**NiCu (P3m1): adjusting pressure to reach a set mean nearest-neighbour distance**

Runs with PET-OMat-S in UPET 0.3.1 search for the pressure that brings the mean nearest-neighbour distance of NiCu (P3m1) to 2.4814 Å, within 0.0020 Å. The available settings are 0, 2, 4 and 8 GPa, and nothing in between can be run.

Starting at 0 GPa yields 2.4883 Å.

So far the result is too high, and pressure usually brings the atoms closer together. That points to 2 GPa, which gives 2.4801 Å.

Here the search ends, since the result is within the tolerance.

Between the runs, exactly 2.4814 Å would fall near 1.68 GPa.